Finding a target change in volume per atom among tin-doped crystals that contain oxygen

This entry searches 12 tin-doped crystals that contain oxygen for a change in volume per atom of 1.468 %, within 0.200 %. Each candidate is calculated in turn with PET-MAD-S 1.6 in UPET 0.3.1.

Earlier calculations give the distance to the site's neighbours of each candidate. They are listed below.

| candidate | crystal structure | defect | mean distance to neighbours (Å) |
|---|---|---|---|
| LiCuOs2O6 | R32 | Sn-doped, cell of 40 atoms | 2.055 |
| In2Ag3BiO6 | C2/m | Sn-doped, cell of 36 atoms | 2.096 |
| Sc2GaInO6 | R3 | Sn-doped, cell of 40 atoms | 2.080 |
| InAgO2 | P6_3/mmc | Sn-doped, cell of 32 atoms | 2.096 |
| Y2AgAuO4 | P-6m2 | Sn-doped, cell of 32 atoms | 2.111 |
| ZnAl2O4 | spinel | Sn-doped, cell of 28 atoms | 2.065 |
| Si2N2O | Cmc2_1 | Sn-doped, cell of 40 atoms | 1.978 |
| In2O3 | R-3c | Sn-doped, cell of 40 atoms | 2.103 |
| ScAlIn2O6 | R3 | Sn-doped, cell of 40 atoms | 2.066 |
| Ag3AsO4 | P-43n | Sn-doped, cell of 32 atoms | 1.965 |
| ZnAlInO4 | R3m | Sn-doped, cell of 28 atoms | 2.018 |
| RuBiO3 | R3c | Sn-doped, cell of 30 atoms | 2.201 |

Earlier data on tin-doped crystals that contain oxygen link the distance to the site's neighbours to the change in volume per atom. A larger distance to the site's neighbours there mostly means a smaller change in volume per atom. This directs the search.

Starting with Sn-doped ZnAlInO4 gives 3.575 %. Above the target. The search turns to Sn-doped In2Ag3BiO6, whose distance to the site's neighbours is 2.096 Å, a larger value. Its result is 0.214 %. The last two points, joined by a straight line, reach the target near a distance to the site's neighbours of 2.067 Å. Sn-doped ScAlIn2O6 is the nearest candidate left (2.066 Å). It gives 2.438 %. A straight line through the last two results puts the target at a distance to the site's neighbours of about 2.079 Å. Of the candidates left, Sn-doped Sc2GaInO6 comes nearest, with 2.080 Å. It gives 1.466 %. This crystal is the one sought. The search ends.